Locating a crystal with a given Young's modulus among crystals of space group R-3

The task is to find, among 10 crystals of space group R-3, one with a Young's modulus of 37 GPa within 7 GPa. Candidates are calculated one after another using MACE-MPA-0+D3(BJ) in MACE.

From previous calculations we already know the mean nearest-neighbour distance of each candidate. These values are collected in the following table.

| candidate | mean nearest-neighbour distance (Å) |
|---|---|
| Ce2AlGaO6 | 2.01 |
| Al3InO6 | 1.89 |
| ScAlO3 | 1.92 |
| CaZrO3 | 2.11 |
| MgAsSe3 | 2.42 |
| ScInO3 | 2.09 |
| La2MnCdO6 | 2.05 |
| ScSiSe3 | 2.37 |
| LaTaPb2O6 | 2.17 |
| ScGaO3 | 1.98 |

To guide the choice, we rely on earlier results for crystals of space group R-3: where the mean nearest-neighbour distance is larger, the Young's modulus is mostly lower.

For ScAlO3, the first candidate, the calculated Young's modulus is 256 GPa. To bring the value down, we pick a crystal with a larger mean nearest-neighbour distance: MgAsSe3, at 2.42 Å. This gives 37 GPa. This crystal meets the requirement, so no further candidates need to be checked.